**Which biaxial strain in the (010) plane gives Si6GeC5 (Cm) the right mean nearest-neighbour distance**

Here we're looking for the biaxial strain in the (010) plane that gives Si6GeC5 (Cm) a mean nearest-neighbour distance of 1.906 Å, within 0.002 Å. The calculations are done with PET-OMAD-S in UPET. We can only run it at -4.5, -3, -1.5 and 0 %, so those are the settings to pick from.

Starting at 0 %, we get 1.919 Å. So far the result is too high. The physics helps here: stretching a crystal usually moves its atoms apart. Following that, we pick -1.5 %, which comes out at 1.906 Å. This result meets the target within the tolerance, and with two runs made, we're finished.